Target: a strain normal to the plane of −0.714 % for Al2SnO5 (P-1), within 0.100 %. To get there, the biaxial strain in the (001) plane is changed and each run is calculated in SevenNet 0.13.0 with SevenNet-l3i5. We can set up runs at -1.6, -0.8, +0.8 and +1.6 % and at no other setting.

At −0.8 % the result is 0.687 %. A crystal that is stretched in a plane usually gets thinner across it. With the value too high, that points to +0.8 % as the next setting. Result: −0.669 %. That is within the tolerance of the target, so the search stops here.